The aim is to find the strain along [100] under uniaxial stress at which ZnBe3O4 (Amm2) has a volume per atom of 8.160 Å³, within 0.005 Å³. The runs were made with LDA in GPAW 26.7.0. For this question the available settings are -2.25, -1.5, -0.75 and 0 %. No other values can be computed.

The first run, at 0 %, gives 8.170 Å³. It is known that stretching a crystal usually gives it more volume. As the value obtained so far is too high, the search moves to −0.75 %, and the result there is 8.144 Å³. The search ends without a match. The target, 8.160 Å³, lies between the results of the neighbouring settings −0.75 % and 0 %, and both miss it by more than the tolerance. The nearest is 0 % at 8.170 Å³, and linear interpolation places the target near −0.29 %.